We look for the strain along [1-100] under uniaxial stress that gives Bi2Sb2Te3Se3 (R3m) a volume per atom of 29.751 Å³, to within 0.010 Å³. Each run is a SevenNet-l3i5+D3(BJ) calculation in SevenNet. We may pick from -2, -1, 0, +1 and +2 %. No other setting can be run.

The first run, at 0 %, gives 29.651 Å³. Our value is too low. Because stretching a crystal usually gives it more volume, the search moves toward +2 %. That run gives 29.747 Å³. The result matches 29.751 Å³ within the tolerance. We stop here.